Finding a crystal with a chosen effective electron mass among crystals of four elements

We look for an effective electron mass of 0.110 mₑ, within 0.020 mₑ, among 14 crystals of four elements. The candidates are calculated one after the other with PBE, run in the unnamed code. Earlier calculations provide a useful starting point. The table lists the band gap of every candidate.

\begin{tabular}{lrr}
\hline
candidate & structure & band gap (eV) \\
\hline
Si4GePbN8 & Pm & 1.429 \\
LiHf2BiO6 & P4/mmm & 1.926 \\
NaCuAg2I4 & P-42m & 1.397 \\
NaLiAl2O4 & C222\_1 & 4.050 \\
LaAl2GaO6 & R3 & 3.747 \\
AlGa3In2P6 & P3m1 & 0.666 \\
Ca4SnPbO8 & P2/m & 1.964 \\
AlGa2In3P6 & Cm & 0.844 \\
ZrGeSn2O8 & I-4 & 1.901 \\
Pb4Te2SeS & C2 & 0.597 \\
Lu2ScAlO6 & P-6m2 & 2.927 \\
AlGaCu2O4 & P-3m1 & 1.210 \\
LuAgSeS & I4\_1md & 0.750 \\
Ba2SrTi3O9 & Cmmm & 1.793 \\
\hline
\end{tabular}

A trend from earlier results guides the choice. Among crystals of four elements, those whose band gap is larger mostly have an effective electron mass that is larger.

We start the search with ZrGeSn2O8 and obtain 0.267 mₑ.

The value is above the target. We therefore choose AlGa2In3P6, which has a smaller band gap of 0.844 eV, and obtain 0.100 mₑ.

The result lies within the tolerance, so we have found the crystal we wanted after two runs.